### Screening of crystals of space group P-62m for a target minimum direct gap

Target: a minimum direct gap of 1.9 eV within 0.1 eV, among 8 crystals of space group P-62m. Each candidate was calculated individually with r2SCAN using VASP. Values of the mean nearest-neighbour distance from earlier calculations are collected below for all candidates.

```
candidate	mean nearest-neighbour distance (Å)
Mg4PCl5	2.4919
Mg4PBr5	2.5618
K5NaTe3	3.2791
K5LiSe3	2.9331
Zn2SnF6	2.0869
Mg4PI5	2.6671
Rb5NaSe3	3.1629
K5CuSe3	2.8850
```

For crystals of space group P-62m, earlier results indicate that the minimum direct gap tends to be smaller when the mean nearest-neighbour distance is larger. This was used to select the next candidate. First, Mg4PBr5 was calculated. The result is 2.8 eV. This is above the target, so a crystal with a larger mean nearest-neighbour distance was chosen next: K5LiSe3, whose mean nearest-neighbour distance is 2.9331 Å. It gives 1.9 eV. This crystal meets the criterion, and the search stops here.